**Finding the shear strain between [100] and [001] at which GaFe6Sn (P4/mmm) reaches the wanted mean nearest-neighbour distance**

To see where the mean nearest-neighbour distance of GaFe6Sn (P4/mmm) comes to 2.552 Å within 0.001 Å, I varied the shear strain between [100] and [001] and calculated each case with SevenNet-0 in SevenNet 0.13.0. Of all the settings, only 0, +0.75, +1.5 and +2.25 % are open to me for runs.

Starting at +1.5 %, I got a value of 2.557 Å. The value was above the target. Since a single run doesn't show the direction, I made a second one at +0.75 %, which gave 2.563 Å. From a linear estimate based on the last two results, the target should lie near +2.12 %. I ran the closest available setting, +2.25 %, and got 2.552 Å. With 2.552 Å at +2.25 %, the target of 2.552 Å is met. Altogether that was three runs.